The question is which biaxial strain in the (010) plane brings the density of NbPb2SbO6 (Amm2) to 6.02 g/cm³, with a tolerance of 0.02 g/cm³. It is answered with MACE-MPA-0 calculations in MACE 0.3.16. The available settings are limited to -1, 0, +1 and +2 %.

At 0 %, the first calculation gives 6.07 g/cm³. So far the result is too high. It is known that stretching a crystal usually lowers its density. This points to +1 % as the next setting, and it gives 5.99 g/cm³. None of the available settings reaches 6.02 g/cm³ within the tolerance. The target lies between the results of the adjacent settings 0 % and +1 %, and +1 % is the closer of the two at 5.99 g/cm³. Linear interpolation gives an estimate of about +0.6 %.